Crystals that contain zirconium: selection by effective hole mass

Among 11 crystals that contain zirconium, one is sought whose effective hole mass equals 0.301 mₑ within 0.060 mₑ. Each candidate is calculated in turn with PBEsol in VASP.

For each candidate, the band gap has already been calculated. These values are given in the table that follows.

| candidate | structure | band gap (eV) |
|---|---|---|
| Zr3Si3N8 | P31c | 2.01 |
| ZrSi4Ge2SnO16 | Cm | 2.56 |
| ZrTiPb2O6 | Imm2 | 2.30 |
| MgZrAl2O6 | Imm2 | 3.58 |
| ZrSi2GeO8 | P-1 | 2.53 |
| ZrCoAs | half-Heusler | 1.22 |
| ZrGeO4 | P-42_1m | 2.51 |
| Zr3SiO8 | Pmmm | 1.43 |
| ZrSi2C3 | P6_3mc | 0.58 |
| Zr2SN2 | P6_3/mmc | 0.54 |
| K2ZrO3 | Pnma | 3.77 |

Among crystals that contain zirconium, a larger band gap has mostly gone with a larger effective hole mass in earlier results, and the search makes use of this.

The calculation for ZrTiPb2O6, the first candidate, gives 0.504 mₑ.

The value exceeds the target. The next choice is Zr3Si3N8, which has a smaller band gap of 2.01 eV, and the calculation gives 1.149 mₑ.

The result for Zr3Si3N8 moved away from the target, against the rule of thumb, so the band gap is not the only factor that matters. The search continues. Because the last result is too high, the search moves to a crystal with a smaller band gap, namely ZrSi2C3 (0.58 eV). The result is 0.285 mₑ.

That result is within the tolerance, so this is the crystal that was sought.